# Search among crystals that contain hafnium for a target effective hole mass

The question was which of 8 crystals that contain hafnium had an effective hole mass of 1.01 mₑ, within 0.04 mₑ. It was answered by r2SCAN calculations in the unnamed code, one candidate after another. Values of the band gap were available from earlier calculations for all candidates. They are collected in the table below.

| candidate | band gap (eV) |
|---|---|
| BaCaHfTiO6 (F-43m) | 2.976 |
| BaCaHf2O6 (I-42m) | 4.699 |
| HfPtSi (half-Heusler) | 1.450 |
| Ba3Hf2PbO9 (P4/mmm) | 1.318 |
| HfTi3O8 (C2/m) | 2.336 |
| Hf4SiGeSn2O16 (P-4m2) | 3.907 |
| HfRhBi (half-Heusler) | 0.520 |
| LaHfNO2 (Imma) | 2.660 |

For crystals that contain hafnium, earlier results indicated that the effective hole mass is mostly larger where the band gap is larger. This was used to pick candidates. The search began with LaHfNO2, whose effective hole mass came out as 0.53 mₑ. The result was below the target, and the next candidate was chosen with a larger band gap. This was Hf4SiGeSn2O16 (3.907 eV), which gave 1.51 mₑ. A straight line through the last two results put the target at a band gap of about 3.271 eV. Of the crystals left, BaCaHfTiO6 came nearest (2.976 eV), and it gave 1.24 mₑ. No crystal was found. Over three runs, the computed values, together with the search rule, narrowed the expected band gap to the range from 2.660 eV to 2.976 eV. No untried candidate lay in this range. The closest computed value was 1.24 mₑ, for BaCaHfTiO6.